We seek the share of Sn replaced by Ge at which SiSn (zinc blende) has a longitudinal speed of sound of 4.646 km/s (tolerance 0.070 km/s). The longitudinal speed of sound is calculated with GFN1-xTB, using tblite. Restrict the search to 0, 50, 75 and 100 %, since these are the only settings at which runs can be carried out.

We start at 75 % and obtain 5.605 km/s.

The result is too high. To find the direction a second run is needed: at 50 % it gives 5.243 km/s.

A straight line through the two latest results meets the target near 9 %, so the next run is at 0 %: 4.626 km/s.

This falls within the tolerance, which ends the search.